Search for a chosen elastic constant C13 among crystals of the CdI2 type

The search looks among 10 crystals of the CdI2 type for one with an elastic constant C13 of 9.7 GPa, within 0.3 GPa. Each candidate is calculated in turn with rev-vdW-DF2 in VASP.

The table lists the candidates with their formation energy. The values come from earlier calculations.

```
candidate  formation energy (eV/atom)
MgCl2                           -2.07
FeBr2                           -0.64
TiTe2                           -0.72
CoI2                            -0.33
SnSe2                           -0.34
HfTe2                           -0.82
TaS2                            -1.18
TiS2                            -1.48
TaSe2                           -0.79
PtSe2                           -0.38
```

For crystals of the CdI2 type, earlier results link a higher formation energy with a higher elastic constant C13 in most cases. The choice of the next candidate followed this rule.

First, CoI2 is tried. It gives an elastic constant C13 of 14.5 GPa.

This is too high. A crystal with a lower formation energy is next. This is FeBr2, with a formation energy of -0.64 eV/atom. It gives 9.9 GPa.

This crystal is the one sought. The search needed two runs in total.